Goal: an in-plane stress of -5.9 GPa for ZnSiN2 (R3m), within 0.6 GPa, by adjusting the biaxial strain in the (0001) plane. All runs use PBE+D3(BJ) in VASP. Calculations can be run at -1.5, -0.75, +0.75 and +1.5 %, but not at values in between or beyond these.

Starting at -0.75 %, I get -3.0 GPa. The value so far is too high. Since more stretching needs more tensile stress, I moved to -1.5 %, which gave -6.2 GPa. This result is close enough to the target of -5.9 GPa, and I end the search after two runs.